Here the aim is to adjust the strain along [001] under uniaxial stress until the density of PdPtSiGe (Pmn2_1) comes within 0.01 g/cm³ of 10.79 g/cm³. Each run is a calculation with PBEsol in VASP. The calculations can be carried out only at the following settings: -1, 0, +1 and +2 %.

A first calculation is made at 0 %. The result is 10.85 g/cm³. Our result is too high, and we use what is known to decide the next step. As stretching a crystal usually lowers its density, the appropriate setting is +1 %. With it we obtain 10.82 g/cm³.

A straight line through the last two results reaches the target at about +2.0 %. The nearest available setting is +2 %, which gives 10.79 g/cm³. The value agrees with the target of 10.79 g/cm³ within the tolerance, which concludes the search after three runs.